# Searching among crystals of space group Pmc2_1 for a set value of Debye temperature

The question is which of 9 crystals of space group Pmc2_1 has a Debye temperature of 218.05 K, within 9.00 K. The Debye temperature is calculated one candidate at a time with PBE in VASP 6.6.1. The volume per atom of each candidate is known from earlier calculations. The values are listed below.

```
candidate   volume per atom (Å³)
In2PN                     20.757
Ga2PN                     15.887
Ti2NiPtSi2                14.102
SrMgC2O6                  11.678
NiIrSi2                   13.396
Al2PN                     14.997
CdZnS2                    22.992
ZnCdSe2                   26.571
Al2SbAs                   26.728
```

Among crystals of space group Pmc2_1, a larger volume per atom mostly goes with a lower Debye temperature. The search uses this rule to choose the next candidate. The first candidate is Ti2NiPtSi2. Its Debye temperature comes out as 488.87 K. The value is above the target. The next candidate needs a larger volume per atom. ZnCdSe2 has 26.571 Å³ and gives 214.68 K. The tolerance is met by this crystal. The search took two runs in total.